The aim is to find, among 9 crystals of space group P-62m, one with an elastic constant C13 of 87.83 GPa, within 6.00 GPa. Candidates are calculated one by one with SevenNet-0 in SevenNet 0.13.0. Earlier calculations give the volume per atom of each candidate:

| candidate | volume per atom (Å³) |
|---|---|
| V10Si3Sn3 | 15.2 |
| TaNb5C6 | 11.4 |
| Zr6TiTe2 | 22.4 |
| Ta2VN3 | 11.2 |
| LaFeGe | 20.7 |
| Zr3Cu4Pb2 | 18.5 |
| TaNb5C3N3 | 11.2 |
| Hf3Co3Si2Ge | 14.8 |
| ThRb2F6 | 18.1 |

The choice is guided by earlier results for crystals of space group P-62m: where the volume per atom is larger, the elastic constant C13 is mostly lower. The search starts with ThRb2F6, which gives 20.54 GPa. Since the value is too low, Hf3Co3Si2Ge is tried next for its smaller volume per atom of 14.8 Å³. It gives 143.58 GPa. Linear estimate: a volume per atom of about 16.3 Å³. Nearest remaining candidate: V10Si3Sn3, at 15.2 Å³. Result: 84.70 GPa. The result lies within the tolerance, so this is the crystal being sought.